Here I determine, with PBEsol calculations in CP2K, the biaxial strain in its plane at which W3Se2S4 (single layer) has a band gap of 1.7 eV within 0.1 eV. The available settings are 0, +1.5, +3 and +4.5 %, and I have no runs between them.

I start at 0 %, which gives 1.9 eV. At the extreme setting used first, the computed value is too high. The remaining settings lie on a single side, and +3 % is taken next. It gives 1.3 eV. Drawing a straight line through the last two results, I expect the target at about +1.0 %. At +1.5 %, the nearest setting, I get 1.6 eV. That is close enough to the target of 1.7 eV, and the search ends here.